# Candidates among crystals that contain germanium with a prescribed band gap

Which of 10 crystals that contain germanium has a band gap of 0.893 eV, within 0.070 eV? Candidates were calculated one after another with WC in SIESTA 5.4.2. Below, the candidates are listed together with their mean nearest-neighbour distance, taken from earlier calculations.

| candidate | structure | mean nearest-neighbour distance (Å) |
|---|---|---|
| NbSiGeC | R3m | 2.0623 |
| Ti4Si3Ge | P2/m | 2.6071 |
| AlNi2Ge | P4/mmm | 2.5093 |
| MgGeN2 | I-42d | 1.9432 |
| Li2CoGeO4 | P2/m | 1.9930 |
| Mg2Ge | antifluorite | 2.7675 |
| Ge2Sn5C3 | P3m1 | 2.3806 |
| SiGe3O8 | C2/m | 1.8375 |
| Mg2Ge3Sn3O8 | Pm | 2.0425 |
| MgZnGeO4 | Cm | 1.8368 |

For crystals that contain germanium, earlier results indicate that the band gap is mostly smaller where the mean nearest-neighbour distance is larger. This served as a guide in the search.

For NbSiGeC, the first candidate, the calculated band gap is 0.000 eV.

Being too low, the value calls for a smaller mean nearest-neighbour distance. For MgZnGeO4, with 1.8368 Å, the result is 1.403 eV.

From the last two results, a straight line meets the target at a mean nearest-neighbour distance of roughly 1.9188 Å. Among those left, MgGeN2 is nearest with 1.9432 Å, and its result is 2.460 eV.

The result for MgGeN2 moved away from the target, contrary to the rule of thumb, so the mean nearest-neighbour distance is evidently not the only factor. The search continues. Being too high, the value calls for a larger mean nearest-neighbour distance. For Mg2Ge3Sn3O8, with 2.0425 Å, the result is 0.892 eV.

Accordingly, this is the crystal being sought, found after four runs.